## The biaxial strain in the (0001) plane at which Si (R-3) attains a prescribed mean nearest-neighbour distance

Calculations with PET-MAD-S 1.6 in UPET are used to find the biaxial strain in the (0001) plane at which the mean nearest-neighbour distance of Si (R-3) matches 2.361 Å, with a tolerance of 0.001 Å. Runs were possible at -2, -1, 0, +1 and +2 % only, and the discussion below is confined to these settings.

Beginning at 0 %, the first run returns 2.355 Å. At +2 %, the calculation gives 2.368 Å. This setting was selected because the preceding value was too low and because stretching a crystal usually moves its atoms apart. The straight line defined by the last two results crosses the target at roughly +0.9 %. The run at +1 %, the nearest setting, gives 2.361 Å. The result agrees with the target of 2.361 Å to within the tolerance, so no further runs are required.